Using r2SCAN in VASP 6.6.1, we search for the biaxial strain in the (001) plane that gives YNiBi (half-Heusler) a maximum zone-centre phonon frequency without LO shift of 178.72 cm⁻¹, within a tolerance of 0.50 cm⁻¹. Calculations can be done at -2, -1, 0, +1 and +2 % and at no other settings.

We start at 0 % and get 180.77 cm⁻¹.

The value is too high, and one run alone does not show the direction, so we add a run at +2 %. Result: 177.20 cm⁻¹.

A straight line through the last two runs reaches the target at about +1.1 %. The nearest available setting is +1 %, and it gives 178.43 cm⁻¹.

That meets the target, so we stop after three runs.